## Identifying a crystal with a specified density among crystals of space group P4/mmm

Among 8 crystals of space group P4/mmm, one with a density of 5.73 g/cm³ within 0.10 g/cm³ is sought. Each candidate is calculated separately using HSE06 in VASP. The following table gives the known mean atomic mass of every candidate.

```
candidate  mean atomic mass (u)
Mg4SiGe                    33.0
MgZnO2                     30.4
Ca2MgSbN                   48.0
HgCdSe2                   117.7
Ca2MgAsN                   38.7
CaPbF4                     53.9
Ca2MgPN                    29.9
CaCdF4                     38.1
```

Earlier results for crystals of space group P4/mmm show that those with a higher mean atomic mass mostly have a higher density. This was used to guide the choice.

For the first candidate, Ca2MgPN, the result is 2.66 g/cm³. Since the value is too low, the next candidate should have a higher mean atomic mass. CaPbF4 (53.9 u) is chosen and gives 5.74 g/cm³. With this result the search is complete: this crystal is the one required.